For InBO3 (R-3c), the volume per atom is to be brought to 10.459 Å³, within 0.008 Å³, by choice of biaxial strain in the (0001) plane. Each run is a calculation with PBEsol in VASP. Only the following settings are available for calculation: -1.5, -1, -0.5 and 0 %.

Starting at 0 % gives 10.515 Å³. The last result is too high, and stretching a crystal usually gives it more volume. Accordingly, −0.5 % is tried next. It yields 10.475 Å³.

Since the last step fell short, −1 % is tried next. The result is 10.435 Å³. Between −1 % and −0.5 % there is no further setting, and the target 10.459 Å³ falls between their results. Neither is within the tolerance. The best available setting is −0.5 %, which gives 10.475 Å³. Interpolating linearly gives an estimate of about −0.70 %.